Problem: at which share of Te replaced by Se does the mean nearest-neighbour distance of InSbTe3 (single layer) reach 2.7973 Å, to within 0.0100 Å? We answer this with MACE-MPA-0 calculations in MACE 0.3.16. Keep in mind that calculations are available only at 0, 33.3, 50, 83.3 and 100 %, so the answer has to be one of these settings.

The calculation at 100 % comes out at 2.7706 Å. A value that is too low at an extreme setting leaves only one direction open. Accordingly, 83.3 % was examined next, and it gave 2.7985 Å. That is within the tolerance, which ends the search after two runs.